Among 15 crystals of space group P-6m2, the search looks for one with a minimum direct gap of 4.1 eV (within 0.2 eV). Each candidate is calculated separately with HSE06 in VASP. The crystal structures had been relaxed with r2SCAN before these calculations were made. Each candidate's mean atomic mass was available from the start and is listed below.

```
candidate   mean atomic mass (u)
La2HfS2N2                   78.3
SnSiO4                      35.1
Y2ScAlO6                    34.6
ZrSiO4                      30.6
Sc2GaInS6                   46.7
GaInN2                      53.1
La2BeSb2S                   93.7
Sc5GaN6                     31.5
La2BeSb2Se                 101.6
La2BeSb2Te                 109.7
SrSn2PbO6                   62.8
LuSc2AlO6                   38.8
Zn4Se3S                     66.3
Ca3Te2Se                    75.7
Pb4Se3S                    137.2
```

Among crystals of space group P-6m2, earlier results suggest that the minimum direct gap mostly falls as the mean atomic mass rises. The search uses this to choose the next candidate.

The search begins with Ca3Te2Se, which gives 3.4 eV.

Too low, so the next choice is SrSn2PbO6, whose mean atomic mass is lower (62.8 u). The result is 4.0 eV.

This is the crystal that was looked for, found after two runs.